The search covers 11 crystals of space group Cm. Target: a transverse speed of sound of 1.883 km/s, tolerance 0.080 km/s. Each candidate is calculated separately with PET-OMAD-S in UPET 0.3.1. The mean atomic mass of each candidate is already known and is listed below.

| candidate | mean atomic mass (u) |
|---|---|
| SiGe9Sn2 | 76.6 |
| Si4GeSnC4 | 35.2 |
| YScAl4N6 | 27.2 |
| Al3In2SbAs4 | 73.2 |
| HfTiCN | 63.1 |
| In4BP5 | 62.5 |
| HfNb5C3N3 | 60.1 |
| In2CdSnSb4 | 118.5 |
| Si4Ge5Sn | 59.4 |
| Y2AlGa3N6 | 41.5 |
| Si3GeSn2 | 65.7 |

For crystals of space group Cm, earlier results show that those with a higher mean atomic mass mostly have a lower transverse speed of sound. The next candidate is chosen on this basis. The search starts with Si4Ge5Sn, which gives 2.952 km/s. To bring the value down, a crystal with a higher mean atomic mass is taken: SiGe9Sn2, at 76.6 u. Its result is 2.519 km/s. The result is above the target, so the next candidate has a higher mean atomic mass: In2CdSnSb4, at 118.5 u. It gives 1.869 km/s. The target of 1.883 km/s is met by this crystal, and the search stops here.